Out of 16 crystals that contain silicon, which one has a median optical transition energy of 12.9 eV (within 0.4 eV)? To find out, we calculated the median optical transition energy for the candidates one after the other, using PBEsol in GPAW. Earlier calculations give us the band gap of each candidate, listed in the following table.

| candidate | structure | band gap (eV) |
|---|---|---|
| Sr2SiGeO6 | P4/mmm | 1.1 |
| CdCu2SiSe4 | I-42m | 0.3 |
| CdCu2SiTe4 | I-42m | 0.4 |
| MgSiP2 | I-42d | 1.1 |
| MgSiO3 | Cmcm | 4.9 |
| SiSn6O8 | F-43m | 1.3 |
| MgSiO3 | R-3 | 6.0 |
| MgCuAgSiSe4 | I-4 | 0.6 |
| Cu2SiSe3 | Cc | 0.3 |
| ZnSiO3 | R3c | 3.7 |
| ZnSiN2 | Pna2_1 | 3.4 |
| SiC2N4 | Pn-3m | 4.2 |
| GeSiO3 | cubic perovskite | 2.4 |
| Si2PN3 | P2_1 | 1.8 |
| Si5SnN8 | Pm | 3.0 |
| CaAg2SiS4 | I222 | 0.4 |

Our choice was guided by earlier results for crystals that contain silicon, where those with a larger band gap mostly also have a higher median optical transition energy.

The first candidate is ZnSiO3, and its median optical transition energy comes out as 11.3 eV. The result is too low. SiC2N4, with a band gap of 4.2 eV, is a candidate with a larger band gap, and it gives 5.9 eV. For SiC2N4, the result moved away from the target, against the rule of thumb, so the band gap is not all that counts. We carried on with the search. With the value below the target, MgSiO3 (R-3) is tried next for its larger band gap of 6.0 eV. The result is 12.8 eV. Since this is within the tolerance of the target, we can stop here.